For Zn2TeS (P-4m2), the question is which biaxial strain in the (001) plane gives a mean nearest-neighbour distance of 2.417 Å, to within 0.001 Å. It is answered with LDA calculations in CP2K. Only the following settings can be calculated: 0, +1.2, +2.4 and +3.6 %.

Starting at 0 % gives 2.407 Å. With the result too low and given that stretching a crystal usually moves its atoms apart, the search moves to +2.4 %: 2.427 Å. Drawing a straight line through the last two results gives about +1.2 %, so the next run is at +1.2 %, the nearest setting. It gives 2.417 Å. The result is close enough to the target, and no further runs are needed.